I looked for the share of Rb replaced by K at which Rb3Bi (Fm-3m) has a density of 4.25 g/cm³, within 0.04 g/cm³. The runs used r2SCAN in VASP. The calculations can only be done at 0, 33.3, 66.7 and 100 %, so those are the values to pick from.

The starting point was 100 %, which gave 3.40 g/cm³. The value from the first run was too low, and that run already used an extreme setting. So the search can only go one way. 33.3 % comes next and gives 4.02 g/cm³. A straight line through the two latest results hits the target near 9 %. The nearest setting is 0 %, and there the result was 4.24 g/cm³. This lies within the tolerance of the target. The search took three runs.